We searched for the strain along [010] under uniaxial stress that brings the mean nearest-neighbour distance of ZrHf3O8 (Amm2) to 2.0500 Å within 0.0007 Å, using PET-OMAD-S in UPET. Runs are available only at -2.4, -1.6, -0.8 and 0 %.

Starting at 0 %, we obtain 2.0549 Å. The value so far is too high. Since stretching a crystal usually moves its atoms apart, the next setting is −1.6 %, which gives 2.0482 Å. From a straight line through the last two runs, the estimate is −1.17 %. The run at −0.8 %, nearest to it, gives 2.0516 Å. The target of 2.0500 Å falls between the results for −1.6 % and −0.8 %, two adjacent settings, and neither result is within tolerance. So no setting fits. The closest is −0.8 % (2.0516 Å), and a straight line between the two meets the target at roughly −1.18 %.

The table lists every run above in order.

```
strain (%),mean nearest-neighbour distance (Å)
0,2.0549
-1.6,2.0482
-0.8,2.0516
```